## Finding the share of S replaced by Se that gives MnSnP2S6 (single layer) its target mean nearest-neighbour distance

We want the share of S replaced by Se at which the mean nearest-neighbour distance of MnSnP2S6 (single layer) comes to 2.1717 Å, give or take 0.0020 Å, and we are finding it with LDA in VASP. Only 0, 16.7, 66.7, 83.3 and 100 % are open to us as settings for the runs.

Starting from 0 %, we get 2.1675 Å. A value that is too low from the very end of the range narrows things down to one side. Our next run therefore used 16.7 %, and it returned 2.1791 Å. No setting meets the tolerance. The neighbours 0 % and 16.7 % bracket the target of 2.1717 Å, with 0 % nearer at 2.1675 Å. Drawing a straight line between their results, we would expect 2.1717 Å at about 6 %.